For Si (Ia-3), the pressure is sought at which the lattice parameter a equals 6.614 Å within 0.005 Å. The search uses WC as implemented in GPAW. Only the settings 0, 1.5, 3 and 4.5 GPa are available for these runs.

At 1.5 GPa, the starting point, the result is 6.576 Å.

It is known that pressure usually shortens the lattice parameters. With the present value too low, the search therefore moves to 0 GPa, which returns 6.612 Å. The target is reached to within tolerance, and the search ends.